**The maximum zone-centre phonon frequency without LO shift of crystals of space group P6_3/mmc and a search for a set value**

Which of 10 crystals of space group P6_3/mmc has a maximum zone-centre phonon frequency without LO shift of 442.73 cm⁻¹, within 10.00 cm⁻¹? The maximum zone-centre phonon frequency without LO shift is calculated with PET-MAD-S 1.6+D3(BJ) in UPET, one candidate at a time.

Table: volume per atom for each candidate, taken from earlier calculations.

| candidate | volume per atom (Å³) |
|---|---|
| CsHgSb | 39.7 |
| WS2 | 18.0 |
| ScN | 13.2 |
| MoS2 | 17.9 |
| GaInTe3 | 31.8 |
| InTe | 35.4 |
| InS | 26.3 |
| GaInSe3 | 24.5 |
| ZnMoN2 | 9.6 |
| InSe | 29.4 |

Among crystals of space group P6_3/mmc, a larger volume per atom mostly goes with a lower maximum zone-centre phonon frequency without LO shift, as earlier results show. The search uses this to pick candidates.

For the first candidate, InSe, the result is 233.59 cm⁻¹. Too low, so we move to a smaller volume per atom. For WS2, with 18.0 Å³, the result is 424.62 cm⁻¹. Joining the last two results by a straight line gives a volume per atom of about 16.9 Å³. Among those left, MoS2, at 17.9 Å³, is nearest. Its result is 444.33 cm⁻¹. That meets the tolerance. The search ends here after three runs.